Target: a volume per atom of 27.57 Å³ for SnSb (P6/mmm), within 0.10 Å³, reached by adjusting the pressure. Method: PET-OMat-S, in UPET 0.3.1. Within this protocol, a run can be made at each of 0, 1.5, 3 and 6 GPa, and at no setting outside this list.

The first run, at 0 GPa, gives 28.89 Å³. The value so far is too high. Since pressure lowers the volume per atom, the next run moves to 3 GPa, which gives 27.58 Å³. That is within the tolerance, and no further run is needed.